For TiMoCN (R3m), at which pressure does the density come to 7.26 g/cm³ within 0.01 g/cm³? This is settled by PBEsol calculations in VASP 6.6.1. For reference, the available settings are 0, 3, 6 and 9 GPa, and no others.

The first run, at 0 GPa, gives 7.19 g/cm³. Current result too low. Physically, pressure raises the density. That points towards 3 GPa, which returns 7.26 g/cm³. Inside the tolerance, so no further runs are needed. Two runs in all.